Tuning the transverse strain of YSc2Ga2N5 (Imm2) by strain along [001] under uniaxial stress

Using r2SCAN+D3(BJ) in the unnamed plane-wave code, we looked for the strain along [001] under uniaxial stress at which the transverse strain of YSc2Ga2N5 (Imm2) comes to -0.343 %, allowing a deviation of 0.040 %. Calculations are available only at -1.6, -0.8, +0.8 and +1.6 %, so the answer is limited to these settings.

Starting at -1.6 %, we obtain 0.362 %. So far the result is too high. Because a crystal that is stretched in one direction usually shrinks across it, the search continued with -0.8 % and obtained 0.178 %. A straight line through the last two runs reaches the target at about +1.47 %. The nearest available setting is +1.6 %, which gives -0.348 %. This is within the tolerance, which ends the search after three runs.